# Minimum direct gap of WMoSe3S (P3m1) as a function of biaxial strain in the (0001) plane

The aim of this series of runs is to find the biaxial strain in the (0001) plane at which the minimum direct gap of WMoSe3S (P3m1) reaches 1.239 eV, within 0.040 eV. Each run is a GFN1-xTB calculation in tblite 0.8.0. Calculations in this data set can be run only at -3, -1.5, 0, +1.5 and +3 %, and no intermediate settings are available.

The initial run is made at +1.5 % and gives 0.866 eV. The value is below the target. Since one run alone does not tell in which direction to go, a second one follows at 0 %, giving 1.008 eV. Drawing a straight line through the two most recent results puts the target at about -2.4 %. The closest setting that can be used is -3 %, which gives 1.358 eV. A straight line through the last two runs reaches the target at about -2.0 %. The nearest available setting is -1.5 %, and the run there gives 1.173 eV. Although the target of 1.239 eV lies between the results of -3 % and -1.5 %, which are neighbours among the available settings, neither result is within the tolerance, so no setting was found. Of the two, -1.5 % is closer, at 1.173 eV, and a straight line through both results reaches the target near -2.0 %.